# Dependence of the band gap of K2Se (antifluorite) on thickness of a film with (111) faces

The aim is to find the thickness of a film with (111) faces at which the band gap of K2Se (antifluorite) reaches 2.041 eV, within 0.001 eV. This is determined by calculations with LDA in Quantum ESPRESSO. The runs are restricted to the settings 4.3, 8.6, 12.9 and 17.2 Å.

The first run, at 4.3 Å, gave 1.943 eV. The first run was made at the extreme end of the available settings, and its result was too low. Only settings on one side therefore remain, and 8.6 Å was taken next. It gave 2.034 eV. The last step went in the right direction but not far enough, so the next run was made further on, at 17.2 Å. It gave 2.044 eV. The target lies between the results at 8.6 Å and 17.2 Å, so 12.9 Å, between the two, was tried next. It gave 2.041 eV. With this result inside the tolerance, the search was concluded after four runs.